Search over the biaxial strain in the (110) plane for a target effective electron mass of GaP (zinc blende)

I wanted to know at which biaxial strain in the (110) plane the effective electron mass of GaP (zinc blende) would come to 0.191 mₑ, within 0.009 mₑ. This was worked out with PBEsol calculations in VASP 6.6.1. For this question, the available settings were -2, -1, 0 and +2 %, and each run used one of these values.

At 0 %, the first calculation gave 0.315 mₑ. The value was above the target. Since one run could not show the direction, a second run was made at -1 %, which gave 0.337 mₑ. Going the other way, the next run was made at +2 %. It gave 0.188 mₑ. With 0.188 mₑ at +2 %, the target was met after three runs. By interpolating between the runs, I estimated that exactly 0.191 mₑ would be reached at about +1.95 %.